We calculate the density of ZrGe2SnO6 (R3m) with PBEsol in VASP 6.6.1 at several values of the pressure until it equals 5.63 g/cm³ within 0.02 g/cm³. Runs are possible only at 0, 3, 6 and 9 GPa.

The run at 0 GPa comes out at 5.36 g/cm³. The value is too low. Since pressure raises the density, the next setting is 6 GPa, which gives 5.64 g/cm³. This lies within the tolerance. Done after two runs. By interpolation, exactly 5.63 g/cm³ corresponds to about 5.79 GPa.